### Selecting one of the crystals of space group R-3 that contain oxygen by its minimum direct gap

Which of 9 crystals of space group R-3 that contain oxygen has a minimum direct gap of 6.32 eV, within 0.10 eV? The minimum direct gap is calculated for one candidate at a time with G0W0@PBE in VASP 6.6.1. The structures were relaxed with PBEsol before these calculations. For all candidates the mean atomic mass is known in advance.

| candidate | mean atomic mass (u) |
|---|---|
| Li2VSbO6 | 28.3 |
| Na2MoSnO6 | 35.7 |
| MgSiO3 | 20.1 |
| LiNbO3 | 29.6 |
| AlGaO3 | 28.9 |
| LiAsO3 | 26.0 |
| BaTiB2O6 | 30.3 |
| MgZrB2O6 | 23.3 |
| CaPbC2O6 | 36.7 |

In crystals of space group R-3 that contain oxygen, mean atomic mass and minimum direct gap mostly move in opposite directions, according to earlier results. So a higher mean atomic mass points to a smaller minimum direct gap. This guides the choice.

First comes BaTiB2O6, with a minimum direct gap of 4.66 eV. This is below the target. A candidate with a lower mean atomic mass is needed, and LiAsO3 (26.0 u) is chosen. It gives 6.31 eV. LiAsO3 gives 6.31 eV, which meets the target of 6.32 eV. The search needed two runs.